## Searching crystals of space group Cmcm for a given maximum zone-centre phonon frequency without LO shift

Here's the question. We have 14 crystals of space group Cmcm. Which one has a maximum zone-centre phonon frequency without LO shift of 771.15 cm⁻¹, within 20.00 cm⁻¹? We calculate the maximum zone-centre phonon frequency without LO shift with PET-OMAD-S in UPET 0.3.1, one candidate at a time. First, the mean nearest-neighbour distance of each candidate. These come from earlier calculations.

```json
[
  {"candidate": "LaPt", "mean nearest-neighbour distance (Å)": 2.981},
  {"candidate": "TaB", "mean nearest-neighbour distance (Å)": 2.135},
  {"candidate": "AlWB", "mean nearest-neighbour distance (Å)": 2.159},
  {"candidate": "HfPd", "mean nearest-neighbour distance (Å)": 2.742},
  {"candidate": "YSi", "mean nearest-neighbour distance (Å)": 2.702},
  {"candidate": "SrBiIO2", "mean nearest-neighbour distance (Å)": 2.529},
  {"candidate": "ScSi", "mean nearest-neighbour distance (Å)": 2.582},
  {"candidate": "CaSi", "mean nearest-neighbour distance (Å)": 2.741},
  {"candidate": "MoSi2", "mean nearest-neighbour distance (Å)": 2.572},
  {"candidate": "VPb3N3", "mean nearest-neighbour distance (Å)": 2.095},
  {"candidate": "MoB", "mean nearest-neighbour distance (Å)": 2.076},
  {"candidate": "NiB", "mean nearest-neighbour distance (Å)": 1.934},
  {"candidate": "BaSn", "mean nearest-neighbour distance (Å)": 3.270},
  {"candidate": "Zn2PdPt", "mean nearest-neighbour distance (Å)": 2.630}
]
```

Earlier results for crystals of space group Cmcm show a pattern. Those with a larger mean nearest-neighbour distance mostly have a lower maximum zone-centre phonon frequency without LO shift. We use that to pick the next candidate. For MoB, the maximum zone-centre phonon frequency without LO shift is 668.43 cm⁻¹. That's our starting point. The value is too low, so we move to a smaller mean nearest-neighbour distance. We take NiB (1.934 Å) and get 769.79 cm⁻¹. That is close enough to 771.15 cm⁻¹. We are done after two runs.